The aim of this experiment is to find the biaxial strain in the (010) plane at which NaAlAsI (Fmmm) has a minimum direct gap of 2.030 eV, with a tolerance of 0.005 eV. The runs use HSE06@PBE in GPAW 26.7.0. Lattice and atomic positions were taken from an earlier relaxation carried out with PBE. Within this protocol, a run can be made at each of -1, -0.5, 0, +0.5 and +1 %, and at no setting outside this list.

The first run, at -0.5 %, gives 2.112 eV. The value is too high so far. To learn how it responds, the next run is at 0 %, giving 2.085 eV.

From the last two results a linear estimate of +1.02 % follows. The nearest available setting to this is +1 %, which gives 2.027 eV. This value satisfies the tolerance, so the protocol stops at this point.